A wanted density and where to find it among crystals that contain fluorine

Using MACE-MPA-0 in MACE, we calculate the density of 11 crystals that contain fluorine one at a time until we find one that reaches 4.238 g/cm³ within 0.060 g/cm³. The table below lists the mean atomic mass of every candidate, which is known in advance.

| candidate | structure | mean atomic mass (u) |
|---|---|---|
| Rb2KScF6 | Fm-3m | 36.90 |
| TiCoF6 | Fm-3m | 27.60 |
| MgNiF4 | Cmmm | 26.50 |
| Li2MnF6 | P-31c | 20.31 |
| RbF | CsCl type | 52.23 |
| TaNF | Cmmm | 71.32 |
| VF2 | rutile | 29.65 |
| MgZn3F8 | Immm | 31.04 |
| ZnF2 | P4_2/mnm | 34.46 |
| GeF2 | Pnma | 36.88 |
| Sn3PO4F3 | R3 | 46.19 |

For crystals that contain fluorine, earlier results suggest that the mean atomic mass and the density tend to rise together: a higher mean atomic mass mostly comes with a higher density. This helps us choose among the candidates.

We start with GeF2, whose density comes out as 3.339 g/cm³. Since the value is too low, the search turns to a higher mean atomic mass, choosing Sn3PO4F3 (46.19 u). It gives 4.108 g/cm³. By a linear estimate from the last two results, the target should lie at a mean atomic mass of about 47.76 u. The candidate left that comes nearest is RbF, with 52.23 u, and its result is 4.210 g/cm³. The result lies close enough to the target of 4.238 g/cm³, and this crystal is therefore the one sought.